The question is at which share of Ga replaced by Al the formation energy of Nb3Ga3N8 (P-6) reaches −1.128 eV/atom, within 0.020 eV/atom. I answered it with LDA calculations in SIESTA 5.4.2. Only 0, 33.3, 66.7 and 100 % are available as settings for the runs.

The first run is at 0 % and gives −0.977 eV/atom.

The opening run was at the limit of the settings and gave too high a value. All other settings are therefore on the same side, and 33.3 % came next. It returned −1.121 eV/atom.

That is within the tolerance, so the search stops here.